### Lithium vacancies screened for a given defect formation energy

Calculations with PET-OMAD-S in UPET were made, one candidate at a time, to find which of 15 lithium vacancies had a defect formation energy of 1.13 eV within 0.09 eV. For each candidate the outward shift of the neighbours was known from earlier calculations, as listed in the following table.

| candidate | crystal structure | defect | mean outward shift of neighbours (Å) |
|---|---|---|---|
| Li2MgSi | P-43m | Li vacancy (site 2 of 3), cell of 31 atoms | -0.38 |
| LiZn | CsCl type | Li vacancy, cell of 31 atoms | -0.18 |
| LiPd7 | Fm-3m | Li vacancy, cell of 31 atoms | -0.02 |
| Li2In2Ag | R3m | Li vacancy (8-fold site), cell of 34 atoms | -0.26 |
| LiPb | CsCl type | Li vacancy, cell of 31 atoms | -0.09 |
| LiPdPt6 | P4/mmm | Li vacancy, cell of 31 atoms | -0.02 |
| NaLiSc2Te4 | P4/mmm | Li vacancy, cell of 31 atoms | -0.02 |
| LiPt | WC type | Li vacancy, cell of 35 atoms | -0.05 |
| Li2GaRh | F-43m | Li vacancy (next to 4 Li and 4 Rh), cell of 31 atoms | -0.11 |
| CaLi2 | cubic Laves | Li vacancy, cell of 23 atoms | -0.07 |
| Li | R-3m | Li vacancy, +2% biaxial strain in the (111) plane, cell of 35 atoms | -0.04 |
| LiGa2Ir | I4/mmm | Li vacancy, +1.5% biaxial strain in the (001) plane, cell of 31 atoms | -0.05 |
| Li3GaIn | R3m | Li vacancy (next to 3 Ga, 4 In and 7 Li), cell of 34 atoms | -0.13 |
| Li4Cd2SnPb | R-3m | Li vacancy (14-fold site), cell of 31 atoms | -0.05 |
| LiAsSe2 | C2/m | Li vacancy, cell of 31 atoms | 0.02 |

Earlier results for lithium vacancies showed that those with a larger outward shift of the neighbours mostly had a higher defect formation energy. This guided the choice of candidates.

First, the Li vacancy in CaLi2 was calculated: 0.64 eV. This was too low, so a crystal with a larger outward shift of the neighbours came next: the Li vacancy in LiPd7, whose outward shift of the neighbours was -0.02 Å. It gave 1.20 eV. Its result matched 1.13 eV within the tolerance, which made it the crystal looked for.